# Finding a chosen maximum gap near the Fermi level among point defects in crystals that contain aluminium

Among 8 point defects in crystals that contain aluminium, one is wanted with a maximum gap near the Fermi level of 3.134 eV, give or take 0.080 eV. The maximum gap near the Fermi level comes from PBEsol calculations in VASP 6.6.1, run for one candidate at a time.

Earlier calculations already give the distance to the site's neighbours for every candidate, as listed here.

| candidate | crystal structure | defect | mean distance to neighbours (Å) |
|---|---|---|---|
| ScAl2GaN4 | Pmm2 | 12.5% Cd | 2.302 |
| Al5GaN6 | P3m1 | Zn-doped, cell of 48 atoms | 1.987 |
| AlGa3Sb2As2 | P-4m2 | 16.7% Zn | 2.465 |
| Al4GaP5 | I-4 | Ge-doped, cell of 30 atoms | 2.435 |
| NbAlPb2O6 | P4/mmm | 8.33% F | 2.095 |
| AlBiO3 | R3c | 12.5% Sn | 2.039 |
| Al2O3 | C2/m | Si-doped, cell of 30 atoms | 1.846 |
| YAl3N4 | Cm | 12.5% C | 2.017 |

The choice here is guided by earlier results for point defects in crystals that contain aluminium, where a larger distance to the site's neighbours has mostly come with a smaller maximum gap near the Fermi level.

1. The search starts with Si-doped Al2O3, which gives 4.107 eV.
2. Since the result is above the target, a crystal with a larger distance to the site's neighbours comes next. YAl3N4 with 12.5% C, at 2.017 Å, gives 1.843 eV.
3. A linear estimate based on the last two results gives a distance to the site's neighbours of about 1.919 Å. Since Zn-doped Al5GaN6 is nearest among those left, at 1.987 Å, it is calculated next and gives 3.186 eV.

Zn-doped Al5GaN6 comes in at 3.186 eV, which meets the target.